At which biaxial strain in the (0001) plane does GaInAsP (R3m) reach a volume per atom of 22.607 Å³, within 0.080 Å³? I worked this out with LDA calculations in VASP. Only -2.4, -1.2, 0, +1.2 and +2.4 % are available as settings for these runs.

The run at 0 % came first, with 23.458 Å³. With the current value too high, and given that stretching a crystal usually gives it more volume, the sensible next step was -2.4 %. It produced 22.640 Å³. This lands close enough to the target of 22.607 Å³, and the search ended after two runs.